Search over strain along [010] under uniaxial stress for a target density of TaNb7N8 (Pmm2)

For TaNb7N8 (Pmm2), the question is which strain along [010] under uniaxial stress gives a density of 9.14 g/cm³ within 0.01 g/cm³. Each run is a PBEsol calculation in VASP 6.6.1. The answer is limited to the computed settings, which are 0, +1.5, +3 and +4.5 %.

First run: 0 %, giving 9.39 g/cm³. So far the value is too high. It is known that stretching a crystal usually lowers its density. Accordingly +1.5 % is tried next and yields 9.31 g/cm³. Drawing a straight line through the last two runs puts the target near +4.7 %. The closest available setting is +4.5 %, which gives 9.14 g/cm³. This value is close enough to 9.14 g/cm³, so no further runs are needed. Total: three runs.